A screen of elemental crystals for a target Drude plasma energy

Candidates are calculated one after another until one has a Drude plasma energy of 8.719 eV, within 0.200 eV. The pool holds 10 elemental crystals. The method is PBE in FLEUR. Each candidate has a Fermi velocity from earlier calculations. These values are collected in the table.

\begin{tabular}{lrr}
\hline
candidate & structure & mean Fermi velocity (×10⁵ m/s) \\
\hline
Sc & hcp & 2.3 \\
Zr & fcc & 4.8 \\
Ta & bcc & 5.9 \\
Au & bcc & 13.8 \\
Ru & fcc & 6.7 \\
Li & hcp & 7.7 \\
Lu & hcp & 2.9 \\
Pt & fcc & 4.1 \\
In & I4/mmm & 14.3 \\
Au & fcc & 13.2 \\
\hline
\end{tabular}

This search draws on earlier results for elemental crystals. In those, the Drude plasma energy was mostly higher when the Fermi velocity was higher. The next candidate is chosen accordingly.

1. The calculation for Au (bcc) comes first. Its Drude plasma energy is 8.941 eV.
2. This is above the target. The next candidate should have a lower Fermi velocity. The choice is Au (fcc) (13.2 ×10⁵ m/s), which gives 8.725 eV.

This result meets the target of 8.719 eV. The search ends with this crystal.